### Finding a target defect formation energy among molybdenum vacancies in crystals that contain selenium

Among 9 molybdenum vacancies in crystals that contain selenium, I searched for one with a defect formation energy within 0.1 eV of 3.6 eV, calculating the candidates one at a time with rev-vdW-DF2 in VASP. Earlier calculations give the outward shift of the neighbours of all candidates, as listed below.

| candidate | crystal structure | defect | mean outward shift of neighbours (Å) |
|---|---|---|---|
| MoSe2 | P6_3/mmc | Mo vacancy, +3.6% biaxial strain in the (0001) plane, cell of 23 atoms | 0.0 |
| WMoSe2S2 | P3m1 | Mo vacancy, cell of 23 atoms | 0.0 |
| Mo2TeSe3 | P3m1 | Mo vacancy (next to 3 Se and 3 Te), cell of 23 atoms | -0.1 |
| HfMoTeSe3 | P3m1 | Mo vacancy, cell of 23 atoms | 0.0 |
| Mo2TeSeS2 | P3m1 | Mo vacancy (next to 3 S and 3 Te), cell of 23 atoms | -0.1 |
| W2Mo2Te7Se | P3m1 | Mo vacancy (site 2 of 2), cell of 35 atoms | -0.1 |
| W2Mo2Se7S | P3m1 | Mo vacancy (next to 6 Se), cell of 35 atoms | 0.0 |
| Mo4Se7S | P3m1 | Mo vacancy (site 2 of 4), cell of 35 atoms | 0.0 |
| WMoTe2SeS | P3m1 | Mo vacancy (next to 3 Se and 3 Te), cell of 35 atoms | 0.0 |

I relied on a trend seen in earlier results for molybdenum vacancies in crystals that contain selenium: where the outward shift of the neighbours is larger, the defect formation energy is mostly higher as well.

1. For the first candidate, the Mo vacancy in MoSe2, the defect formation energy is 5.0 eV.
2. The result lies above the target, so the next candidate was the Mo vacancy in Mo2TeSe3, with a smaller outward shift of the neighbours of -0.1 Å. Its result is 3.6 eV.

This crystal meets the target of 3.6 eV, and I ended the search here.